### Biaxial strain in the (001) plane required for a target mean nearest-neighbour distance of CaZrSi2 (Amm2)

Calculations with PBEsol in the unnamed plane-wave code determine the biaxial strain in the (001) plane at which the mean nearest-neighbour distance of CaZrSi2 (Amm2) comes to 2.6482 Å, within 0.0020 Å. Settings other than -1, 0, +1 and +2 % are not available.

At 0 %, the first result is 2.6217 Å.

The current value is too low. It is known that stretching a crystal usually moves its atoms apart, so the search moves to +2 % and obtains 2.6487 Å. With 2.6487 Å at +2 %, the target is reached after two runs.